We wish to determine the share of Si replaced by Ge that brings the volume per atom of TaSi2 (P6_222) to 15.8 Å³, to within 0.1 Å³. The calculations are made in VASP with PBEsol. Only the settings 0, 16.7, 66.7, 83.3 and 100 % are available for the calculations.

We begin at 0 % and obtain 14.3 Å³. With the first run at an end of the range and its result too low, the remaining candidates lie on one side. 16.7 % is run next and gives 14.6 Å³. Assuming a straight line through the two most recent points, we expect the target at about 84 %. The run at 83.3 %, the nearest available setting, gives 15.6 Å³. A straight line through the last two results reaches the target at about 97 %. The nearest available setting is 100 %, which gives 15.8 Å³. This is within the tolerance of the target, so the search ends here after four runs.